The aim here is to find the pressure for which KCuH2O2 (C2) has a minimum direct gap of 2.70 eV, to within 0.01 eV. Calculations were carried out with the unnamed code at the PBEsol level. Runs are available at 0, 2.5, 5 and 10 GPa and at no other settings.

At 0 GPa, the calculated value is 2.42 eV. An undershoot at the very first run, which used the outermost setting, leaves a single direction open. Moving one step in that direction, to 2.5 GPa, gives 2.58 eV. A straight line through the last two runs reaches the target at about 4.4 GPa. The nearest available setting is 5 GPa, which gives 2.66 eV. The change is in the correct direction but too small. A run at 10 GPa, further along, gives 2.70 eV. As this falls within the tolerance, the search stops, having taken four runs in total.